The question is which pressure gives Ge2SnTe3 (P4/mmm) a lattice parameter c of 17.958 Å, to within 0.040 Å, and it is answered by PET-OMat-S calculations in UPET. Here the available settings are 0, 2, 4, 6 and 8 GPa, and results exist for no others.

The first run, at 8 GPa, gives 17.622 Å. The result up to now is too low. It is known that pressure usually shortens the lattice parameters, so the setting should be changed in that sense, and we therefore try 6 GPa, obtaining 17.767 Å. Drawing a straight line through the last two results, we expect the target near 3.4 GPa. We therefore run at 4 GPa, the closest available setting, and obtain 17.945 Å. Since this lies within the tolerance of the target value, we stop here, having made three runs in total.